## Matching a target minimum direct gap within crystals of space group C2

I want to find which of 14 crystals of space group C2 has a minimum direct gap of 5.542 eV, within 0.200 eV. I calculate the minimum direct gap one candidate at a time with HSE06 in VASP. Before these calculations I relaxed the structures with PBEsol.

The mean atomic mass is already known for every candidate and is listed below.

| candidate | mean atomic mass (u) |
|---|---|
| ZrSi2O6 | 27.04 |
| Al2Cu2Te3S | 74.49 |
| PtSn3Se2S6 | 75.13 |
| ZrTi2O6 | 31.44 |
| TiSn3Se2S6 | 62.86 |
| HfSiO4 | 45.10 |
| SiSnS4 | 45.84 |
| Ga2Cu2Te3S | 85.17 |
| LiGaAs2O7 | 30.77 |
| Si3CO8 | 18.69 |
| TiSnO4 | 38.43 |
| In2Cu2Te3S | 96.45 |
| TiSi3O8 | 21.68 |
| Si3SnO8 | 27.58 |

I rely on a trend seen in earlier results for crystals of space group C2: those with a higher mean atomic mass mostly have a smaller minimum direct gap.

The first candidate is TiSn3Se2S6, and its minimum direct gap comes out as 0.821 eV.

The value falls short, so the next candidate is TiSi3O8, with the lower mean atomic mass of 21.68 u. I get 6.324 eV.

The last two results define a straight line that reaches the target at a mean atomic mass of about 27.53 u. Of the candidates not yet calculated, Si3SnO8 (27.58 u) is closest, and its result is 5.411 eV.

This crystal meets the target within the tolerance, and I stopped after three runs.